### Search over biaxial strain in the (001) plane for a target density of Si3SnO8 (Immm)

The target was a density of 5.16 g/cm³, within 0.01 g/cm³, for Si3SnO8 (Immm), to be reached by choosing the biaxial strain in the (001) plane. The calculations were done with rigid-ion Morse in LAMMPS 22 Jul 2025. Only -3, -2, -1 and 0 % were available as settings for the runs.

A first run was made at 0 %, giving 4.95 g/cm³. The value so far was too low. Since stretching a crystal usually lowers its density, the next run used -1 %, which gave 5.02 g/cm³. The straight line through the two latest points met the target at about -3.0 %. At -3 %, the nearest available setting, the result was 5.16 g/cm³. The target of 5.16 g/cm³ was reached at -3 %, with 5.16 g/cm³, after three runs.